The question is this. At what biaxial strain in the (11-20) plane does the density of Si3N4 (P6_3/m) reach 3.115 g/cm³, within 0.004 g/cm³? We answer it with MACE-MPA-0 calculations in MACE. The available settings are 0, +0.75, +1.5 and +2.25 %. No others can be run.

At 0 %, the starting point, the value is 3.145 g/cm³. The current value is too high. It is known that stretching a crystal usually lowers its density. This points towards +0.75 %, which gives 3.114 g/cm³. That lies within the tolerance. The search is complete after two runs.